The question to be answered is which of 10 sheets that contain oxygen has an ionisation energy of 8.4 eV, within 0.2 eV. The ionisation energy is calculated for one candidate at a time with vdW-DF-C09 in SIESTA.

The mean nearest-neighbour distance of each candidate is known from earlier calculations and is listed in the table below.

\begin{tabular}{lrr}
\hline
candidate & form & mean nearest-neighbour distance (Å) \\
\hline
MoSnO5 & single layer & 1.884 \\
MgPb3O4 & 2 layers & 2.147 \\
YIO & single layer & 2.603 \\
BrO3 & single layer & 1.750 \\
PbO & 4 layers & 2.353 \\
MoO3 & 2 layers & 1.779 \\
CrClO & 2 layers & 2.079 \\
IO3 & single layer & 1.934 \\
ZnMoO4 & 2 layers & 1.847 \\
SnO & 2 layers & 2.258 \\
\hline
\end{tabular}

The selection is guided by earlier results for sheets that contain oxygen, in which a larger mean nearest-neighbour distance mostly accompanies a lower ionisation energy. MgPb3O4 is calculated first. The result is 4.3 eV. The value lies below the target. A candidate with a smaller mean nearest-neighbour distance is therefore needed, and MoO3, with 1.779 Å, is calculated, giving 8.3 eV. This result is within the tolerance of the target, so the search among the crystals is complete.